Our question is at what biaxial strain in the (0001) plane the volume per atom of Si3Ge (P3m1) reaches 20.799 Å³, allowing a tolerance of 0.070 Å³. To answer it, we run calculations with CHGNet 0.3.0 in the chgnet package. Only -3, -1.5, 0, +1.5 and +3 % are available as settings for the runs, and any answer must be chosen from among them.

At 0 %, the starting point of the search, the result is 21.203 Å³. Because the current value is too high, we need to push it the other way. Here a basic physical fact helps: stretching a crystal usually gives it more volume. Following it, we choose -3 % and obtain 20.561 Å³.

Using a straight line through the last two points, we estimate that the target lies at about -1.9 %. The run at -1.5 %, the nearest available setting, yields 20.848 Å³. This is close enough to 20.799 Å³ to count as a match, so no further runs are needed. In total we made three runs.

Before moving on, let us collect the runs we have just described in one table, keeping the order in which they were done.

| strain (%) | volume per atom (Å³) |
|---|---|
| 0 | 21.203 |
| -3 | 20.561 |
| -1.5 | 20.848 |